## Maximum zone-centre phonon frequency without LO shift among crystals of space group Pmm2

Which of these 9 crystals of space group Pmm2 has a maximum zone-centre phonon frequency without LO shift of 332 cm⁻¹, within 7 cm⁻¹? Each candidate is calculated in turn, with PET-MAD-S 1.6 in UPET. Known beforehand: the mean atomic mass of every candidate.

| candidate | mean atomic mass (u) |
|---|---|
| Al3AsP2 | 36.30 |
| Ti2Mo2CN3 | 42.71 |
| KYPt2P2 | 96.69 |
| Hg4SeS3 | 122.19 |
| Cd4SeS3 | 78.10 |
| Zn4SeS3 | 54.58 |
| SiGe2Sn | 73.01 |
| CaMgAsI | 66.55 |
| BaCaCd2Si2 | 76.40 |

The choice rests on earlier results for crystals of space group Pmm2. In these, the maximum zone-centre phonon frequency without LO shift mostly falls as the mean atomic mass rises.

First candidate: BaCaCd2Si2, giving 316 cm⁻¹. Too low. Next comes a crystal with a lower mean atomic mass, CaMgAsI (66.55 u). Result: 335 cm⁻¹. The result is within the tolerance. The search ends with this crystal.